Among 13 crystals of three elements, we look for one whose mean nearest-neighbour distance is 2.8979 Å, give or take 0.0200 Å, using PBE+D3(BJ) in GPAW to calculate one candidate after another. The mean atomic masses of all candidates are known from the start:

| candidate | mean atomic mass (u) |
|---|---|
| Cd2AsCl (R3m) | 83.8 |
| PtSn2Te6 (P-3m1) | 133.1 |
| Mo2SeS3 (Pmc2_1) | 61.2 |
| Mg2AgAu (Heusler) | 88.4 |
| HgSnS3 (R-3) | 83.1 |
| Al2GaN3 (P3m1) | 27.6 |
| VAsCl (P3m1) | 53.8 |
| PdAsSe (Immm) | 86.8 |
| In2NCl (Pmn2_1) | 69.8 |
| AlCuCl4 (Cmmm) | 38.7 |
| TiSnI8 (P2) | 118.2 |
| ZrMoS4 (Cm) | 52.6 |
| NbBiBr (P3m1) | 127.3 |

A pattern from earlier results for crystals of three elements helps here: those whose mean atomic mass is higher mostly have a mean nearest-neighbour distance that is larger. The search starts with NbBiBr, whose mean nearest-neighbour distance turns out to be 2.7756 Å. The value is below the target, so the next choice is PtSn2Te6, with a higher mean atomic mass of 133.1 u, and it gives 2.8987 Å. The value lies within the tolerance, which makes this crystal the answer to the search.